## Finding the pressure at which Ga3Au (Pm-3n) reaches a target volume per atom

For Ga3Au (Pm-3n), which pressure brings the volume per atom to 17.4 Å³, within 0.1 Å³? We calculate it with PBE, using the unnamed code. The available runs are at 0, 2.5, 5 and 10 GPa only.

Starting from 0 GPa, we obtain 18.6 Å³. We are too high at the moment. We know that pressure lowers the volume per atom. That points to 2.5 GPa, which gives 17.9 Å³. The linear estimate from the last two runs is about 4.3 GPa. The nearest setting we can use is 5 GPa: 17.4 Å³. That is within the tolerance, so the search stops here.